## Step by step: choosing the pressure for a wanted effective electron mass in AlB5N6 (Amm2)

The task was to find the pressure that brought the effective electron mass of AlB5N6 (Amm2) to 0.58 mₑ, within 0.01 mₑ. Each run was a PBE+D3(BJ) calculation done in VASP. We could only run calculations at 0, 1.5, 3 and 4.5 GPa, so we limited the search to these settings.

At 3 GPa, the first calculation gave 0.53 mₑ. Too low. One run did not tell us the direction, so we made a second one at 0 GPa and got 0.65 mₑ. Using a linear estimate from the last two runs, we expected the target at about 1.8 GPa. The run at 1.5 GPa, the nearest available setting, gave 0.58 mₑ. This met the target of 0.58 mₑ within the tolerance, so we stopped.